Among 16 crystals that contain zirconium, we look for one whose formation energy lies within 0.1000 eV/atom of -3.2425 eV/atom. The calculations use VASP at the LDA level, one candidate at a time.

Each candidate's mean nearest-neighbour distance has already been calculated. The values are summarised in the table below.

```
candidate   structure  mean nearest-neighbour distance (Å)
Ba2ZrSnO6       Fm-3m                                2.230
Sr2ZrTiO6        P4mm                                2.084
ZrTa3Si4         Pmm2                                2.628
ZrWSi2Ge2        Amm2                                2.700
Zr3As4          I-43d                                2.752
SrLiZrNbO6      F-43m                                2.158
ZrHf2SiO8        Pmm2                                1.970
ZrSe2       CdI2 type                                2.661
Ba2ZrPbO6       Fm-3m                                2.245
ZrHfO4           Cmmm                                2.066
ZrVSi2         P4/mmm                                2.531
Zr3CN2          P-3m1                                2.273
ZrTiSi4          Pmmn                                2.513
ZrTaSi2          Pmmm                                2.638
BaCaZr2O6        Amm2                                2.134
ZrGeO4           Cmmm                                1.927
```

The search draws on a trend seen in earlier results for crystals that contain zirconium, where a larger mean nearest-neighbour distance mostly comes with a higher formation energy.

We begin with Zr3CN2, which gives -1.7963 eV/atom. Since the value is too high, ZrHf2SiO8 is tried next because of its smaller mean nearest-neighbour distance of 1.970 Å. Its result is -3.4536 eV/atom. Drawing a straight line through the two most recent results points to a mean nearest-neighbour distance near 2.009 Å. We therefore try ZrHfO4 (2.066 Å) and obtain -3.8682 eV/atom. Unexpectedly, ZrHfO4 moves the result away from the target, indicating that more than the mean nearest-neighbour distance is at work. Further candidates are therefore calculated. Since the value is too low, Ba2ZrSnO6 is tried next because of its larger mean nearest-neighbour distance of 2.230 Å. Its result is -3.1795 eV/atom. This crystal meets the target of -3.2425 eV/atom, which concludes the search after four runs.